Calculations with SevenNet-0 in SevenNet 0.13.0 determine the pressure at which the lattice parameter a of MnNi2Ge (Heusler) comes to 5.794 Å, within 0.006 Å. Runs are available only at 0, 2.5, 5, 7.5 and 10 GPa.

The first run, at 10 GPa, gives 5.673 Å. It is known that pressure usually shortens the lattice parameters. The value so far being too low, 5 GPa was chosen next and gave 5.730 Å. A linear estimate from the last two results puts the target near -0.6 GPa. The closest setting is 0 GPa, which gives 5.796 Å. This lies within the tolerance of the target, so the search ends.